# On the pressure required for a given density of PdPt5SiGe2 (Amm2)

Calculations with PBEsol, performed in CP2K, are used to determine the pressure at which PdPt5SiGe2 (Amm2) attains a density of 15.63 g/cm³, to within 0.03 g/cm³. The set of settings at which calculations were possible is limited to 0, 3, 6 and 9 GPa.

The starting point is 0 GPa, for which the calculation returns 15.43 g/cm³.

Given that the present result is too low, and given that pressure raises the density, the appropriate next setting is 3 GPa. It gives 15.64 g/cm³.

This value meets the target of 15.63 g/cm³ within the tolerance, so no further runs are required.